We require a crystal, from 9 crystals of space group Cmcm, whose minimum direct gap is 0.586 eV (tolerance 0.030 eV). Each candidate is calculated in turn with FLEUR at the PBEsol level. Before these calculations, all structures had been relaxed using PBE.

For guidance, the mean atomic mass of each candidate, already known, is tabulated below.

| candidate | mean atomic mass (u) |
|---|---|
| Li2AgSb | 60.9 |
| CdSn2O5 | 53.7 |
| CaBi2O4 | 74.6 |
| KZrCuS3 | 48.3 |
| CuBiSCl2 | 75.1 |
| K2CuAs | 54.2 |
| SrCuBiO3 | 68.0 |
| SrCuBiSe3 | 99.5 |
| SrCuBiS3 | 76.1 |

For crystals of space group Cmcm, previous results indicate that the minimum direct gap is mostly larger where the mean atomic mass is higher. The choice of the next candidate follows this trend.

The first calculation, for CaBi2O4, yields 1.363 eV. Since the value is too high, the search moves to a lower mean atomic mass and takes KZrCuS3 (48.3 u), which yields 0.583 eV. That identifies the crystal sought. The search is complete after two runs.